Finding a suitable formation energy among crystals of space group C2/m

The question addressed here is which of 11 crystals of space group C2/m reaches a formation energy of −0.437 eV/atom, allowing a deviation of 0.070 eV/atom. Candidates were calculated singly with HSE06 in the unnamed code.

For each candidate, the mean nearest-neighbour distance has already been calculated. These values are collected below.

```
candidate   mean nearest-neighbour distance (Å)
Zn6SeS5                                  2.5072
Pb5SeS4                                  2.9820
ScIn2Cu3O6                               1.9177
Na7Ag2P3                                 2.5906
MgP2O6                                   1.5733
Y3Sc2AlN6                                2.2268
GaWS4                                    2.3274
TaIr5                                    2.7136
Y3Sc2InN6                                2.2885
Y3Sc2GaN6                                2.2508
MgTa2O6                                  1.8781
```

In earlier results for crystals of space group C2/m, crystals with a larger mean nearest-neighbour distance have mostly shown a higher formation energy. This observation is used to choose among the candidates.

Starting with Y3Sc2InN6, the result is −1.510 eV/atom.

The value lies below the target. TaIr5, whose mean nearest-neighbour distance is larger at 2.7136 Å, is therefore calculated next and gives −0.448 eV/atom.

The result falls within the tolerance, so this crystal is the one that was looked for, and the search ends after two runs.